The task is to find the biaxial strain in the (001) plane at which the volume per atom of YSe (rock salt) reaches 23.158 Å³, within 0.100 Å³. We answer this with r2SCAN calculations in VASP 6.6.1. Calculations are limited to this set: -2.4, -1.2, 0, +1.2 and +2.4 %.

Our starting point is 0 %, with a result of 23.878 Å³.

It helps to remember that stretching a crystal usually gives it more volume. Our value is too high, so −2.4 % is the next setting on the right side, and it gives 22.878 Å³.

Fitting a straight line to the last two points gives about −1.7 %. The closest setting we can use is −1.2 %, with a result of 23.380 Å³.

The target of 23.158 Å³ lies between the results for the neighbouring settings −2.4 % and −1.2 %, but neither result is within the tolerance. The closer of the two is −1.2 %, with 23.380 Å³. A straight line between the two results reaches 23.158 Å³ at about −1.7 %.